## Screening crystals of three elements for a target density

The aim is to find which of 16 crystals of three elements has a density of 4.551 g/cm³, within 0.300 g/cm³. The density is calculated with PET-OMAD-S in UPET, one candidate at a time. The candidates, with their known mean atomic mass:

| candidate | structure | mean atomic mass (u) |
|---|---|---|
| CdPbS2 | P3m1 | 95.93 |
| Si4GeC | P-1 | 32.83 |
| TaRu3C4 | Cmmm | 66.53 |
| Al4CuRu | I422 | 45.42 |
| RbGeCl3 | P2_1/m | 52.89 |
| Hg5Se2S3 | Cm | 125.71 |
| Lu2H2C | I-4m2 | 72.79 |
| TaSbSe5 | I4mm | 99.65 |
| Li2AlPd | F-43m | 36.82 |
| CoSbO3 | P4mm | 45.74 |
| Cd3SeS2 | Imm2 | 80.05 |
| LiZnH2 | P4/mmm | 18.58 |
| AlSbN2 | R-3m | 44.19 |
| MgTi2O5 | Cmcm | 25.00 |
| Cu2SiO3 | Cmc2_1 | 33.86 |
| HfPbO3 | cubic perovskite | 86.74 |

The choice is guided by earlier results for crystals of three elements: where the mean atomic mass is higher, the density is mostly higher as well.

The density of CoSbO3, the first candidate, comes out as 6.960 g/cm³. This is too high, so a crystal with a lower mean atomic mass is next: LiZnH2, at 18.58 u. It gives 3.444 g/cm³. A straight line through the last two points meets the target at a mean atomic mass of about 27.13 u, so MgTi2O5 (25.00 u) is next. It gives 3.675 g/cm³. The result is too low. Next is Li2AlPd, whose mean atomic mass is higher (36.82 u), giving 4.452 g/cm³. This is within tolerance of the target, 4.551 g/cm³, so this crystal is the one sought. The search took four runs.